**Search among crystals that contain oxygen for a target maximum zone-centre phonon frequency without LO shift**

The question was which of 12 crystals that contain oxygen has a maximum zone-centre phonon frequency without LO shift of 879.46 cm⁻¹, within 10.00 cm⁻¹. We calculated the maximum zone-centre phonon frequency without LO shift for one candidate at a time with LDA in SIESTA.

Earlier calculations had given the bulk modulus for every candidate, as shown in the following table.

| candidate | structure | bulk modulus (GPa) |
|---|---|---|
| CaAg2GeO4 | I-42m | 108 |
| KBa2BrO6 | Fm-3m | 97 |
| BaSnSO6 | F-43m | 152 |
| AgPO3 | R-3 | 174 |
| SiO2 | rutile | 304 |
| ScTaPb2O6 | P4/mmm | 190 |
| LiNbO3 | R3c | 127 |
| ReW2O9 | Cmmm | 268 |
| InAuO2 | R-3m | 148 |
| CdCuO2 | P-4m2 | 152 |
| In3BiO6 | R3 | 153 |
| LiInO2 | P4/nmm | 118 |

For crystals that contain oxygen, earlier results indicated that the maximum zone-centre phonon frequency without LO shift is mostly higher where the bulk modulus is higher. The choice was guided by this.

For CaAg2GeO4, the first candidate, the result was 703.96 cm⁻¹. The result fell short of the target, so we went to AgPO3, whose bulk modulus of 174 GPa is higher. It gave 878.06 cm⁻¹. So this was the crystal in question, found after two runs.